We want to find the biaxial strain in the (010) plane that brings the minimum direct gap of WMo3Se8 (Pmm2) to 1.14 eV, within 0.01 eV. The minimum direct gap is calculated with PBE+D3(BJ), using VASP. Runs are possible at -1.5, -0.75, 0, +0.75 and +1.5 % and at no other setting.

The first run, at 0 %, gives 1.04 eV. Since the result is too low and the direction is not known from a single run, we try −0.75 %. This gives 0.99 eV. A straight line through the last two runs reaches the target at about +1.50 %. The nearest available setting is +1.5 %, which gives 1.14 eV. That result is close enough to 1.14 eV, and the search stops.